**Searching among films that contain aluminium for a crystal with a prescribed ionisation energy**

In this protocol the ionisation energy of 13 films that contain aluminium is calculated one crystal after the other with HSE06@PBE in GPAW until one of them reaches 7.319 eV within 0.100 eV. All calculations start from crystal structures that had been relaxed beforehand with r2SCAN.

Earlier calculations provide the band gap for every candidate, and these values are collected in the table below.

```
candidate,crystal structure,film,band gap (eV)
K2NaAlF6(110),Fm-3m,11.5 Å,7.51
AlGa2N3(100),Cmc2_1,4.7 Å,2.69
Li3Al2GaO6(010),C2/m,12.8 Å,5.17
NbAlO4(001),C2/m,12.3 Å,5.32
AlGaInAs3(10-10),P6_3mc,7.1 Å,1.65
Al2B3As5(100),C2,4.1 Å,0.73
Al2GaAs2P(010),Imm2,11.9 Å,1.78
Al2In3As3P2(010),Cm,6.2 Å,1.24
AlN(10-10),wurtzite,8.1 Å,3.84
CaLaAlO4(100),I4mm,7.4 Å,4.54
Al4AsP3(010),Cm,3.9 Å,3.02
AlIn2Sb3(100),I-4m2,6.9 Å,0.66
AlGa4P5(100),Imm2,7.8 Å,2.01
```

The choice of candidate follows a trend seen in earlier results for films that contain aluminium: where the band gap is larger, the ionisation energy is mostly higher as well. The calculation for Al2GaAs2P(010), the first candidate, yields 5.666 eV. This is too low, so the next candidate should have a larger band gap. We choose CaLaAlO4(100), whose band gap is 4.54 eV, and obtain 5.928 eV. Because the last result is too low, we move to K2NaAlF6(110), whose band gap of 7.51 eV is larger. The calculation yields 9.267 eV. By a straight line through the last two results, the target lies near a band gap of 5.78 eV. NbAlO4(001) comes closest among the rest (5.32 eV) and gives 8.115 eV. Since the result lies above the target, we turn to a crystal with a smaller band gap, namely Li3Al2GaO6(010) at 5.17 eV. It gives 7.291 eV. With this value inside the tolerance, the crystal sought has been found, and the search ends after five runs.